The task is to find, among 8 crystals that contain oxygen, a crystal with an effective electron mass of 0.343 mₑ, to within 0.010 mₑ. Each candidate is calculated separately with revPBE+D3(BJ) in VASP 6.6.1.

The following table gives the band gap of the candidates, taken from earlier calculations.

| candidate | structure | band gap (eV) |
|---|---|---|
| RbBiO2 | R-3m | 0.92 |
| MgSnO2 | P2_1/m | 1.61 |
| CaZn5O6 | P3m1 | 0.95 |
| KBiO2 | R-3m | 1.02 |
| In2Ag3BiO6 | C2/m | 1.81 |
| LiBiO2 | R-3m | 1.28 |
| AgBiO2 | R-3m | 1.01 |
| InAgO2 | R-3m | 0.30 |

Earlier results for crystals that contain oxygen suggest a rule. Those with a larger band gap mostly show a larger effective electron mass, and this steers the choice. Starting with In2Ag3BiO6, we get 0.941 mₑ. This is too high, so the next candidate has a smaller band gap: InAgO2, with 0.30 eV. It gives 0.282 mₑ. The value is too low. RbBiO2, with a larger band gap of 0.92 eV, comes next and gives 0.339 mₑ. The calculation for RbBiO2 gives 0.339 mₑ, which meets the target. In total the search needed three runs.